For 14 crystals that contain silicon, the band gap is computed one by one with PBE0 using PySCF 2.15.1, until a value of 3.955 eV within 0.100 eV is found. All crystal structures had first been relaxed with PBEsol before the values were calculated.

The following table gives the mean atomic mass, already known, for every candidate.

```
candidate  structure  mean atomic mass (u)
SiGe            Imm2                 50.36
TiSiC2        P6_3mc                 24.99
Si3Sn          P-3m1                 50.74
Si3Ge          P-4m2                 39.22
Si5Sn3          Amm2                 62.07
SiC           P6_3mc                 20.05
ZrSiC2        P6_3mc                 35.83
SiGe           P-6m2                 50.36
Si2Ge           P3m1                 42.93
SiGe            Pmma                 50.36
Si5Ge           P3m1                 35.51
HfSiC2        P6_3mc                 57.65
SnSiO4         F-43m                 35.13
Si6GeSn        P-42m                 44.98
```

The choice is guided by earlier results for crystals that contain silicon, in which the band gap is mostly smaller where the mean atomic mass is higher. The first candidate is Si2Ge, and its band gap comes out as 1.959 eV. Too low a value calls for a lower mean atomic mass, and TiSiC2, with 24.99 u, is calculated next, yielding 2.567 eV. As the value lies below the target, SiC is selected, having a lower mean atomic mass of 20.05 u. It gives 4.006 eV. This is the crystal that was sought, and the search ends after three runs.